Using Quantum ESPRESSO 7.5 with PBE, we calculate the work function of 14 films that contain arsenic one at a time, until one reaches 3.5 eV within 0.1 eV.

For each candidate, the mean nearest-neighbour distance from earlier calculations is as follows.

```
candidate          crystal structure                     film  mean nearest-neighbour distance (Å)
HfVAs(001)                         –   7 Å, As at the surface                                2.643
Nb2AsP(010)                       Pc                    4.8 Å                                2.534
HfGaNi2As(100)                  I4mm                    5.7 Å                                2.410
RbRuMoAs2(100)                 I-4m2                    7.8 Å                                2.714
Sc4In2AsN5(10-10)                  –  11 Å, As at the surface                                2.237
W3Si4As2(001)                      –  12 Å, As at the surface                                2.634
B3AsN2(100)                     C2/m                    5.4 Å                                1.598
BaYAs(100)                    I4/mmm                    6.7 Å                                3.149
Rh3Ge2As(001)                      –  10 Å, As at the surface                                2.475
SrCo2As2(101)                 I4/mmm                    7.5 Å                                2.456
MnNiAs(110)             half-Heusler                   10.0 Å                                2.401
Ba3Cd2As4(010)                  C2/m                    7.0 Å                                2.809
Ga3AsN2(100)                   I-4m2                    5.3 Å                                2.034
NbAs2(100)                      C2/m                    4.1 Å                                2.586
```

The choice is guided by earlier results for films that contain arsenic: where the mean nearest-neighbour distance is larger, the work function is mostly smaller.

First up is BaYAs(100): 2.1 eV.

Too low. Moving to a smaller mean nearest-neighbour distance, we try NbAs2(100) (2.586 Å) and get 5.0 eV.

The linear estimate from the last two results is a mean nearest-neighbour distance of about 2.877 Å. Ba3Cd2As4(010), with 2.809 Å, is nearest among those left and gives 3.1 eV.

A linear estimate based on the last two results gives a mean nearest-neighbour distance of about 2.762 Å. Of the remaining crystals, RbRuMoAs2(100) is closest at 2.714 Å, and its result is 3.8 eV.

After four runs, no untried candidate has a mean nearest-neighbour distance between 2.714 Å and 2.809 Å, which is the range where the results and the search rule place the wanted crystal. Closest was RbRuMoAs2(100), with 3.8 eV.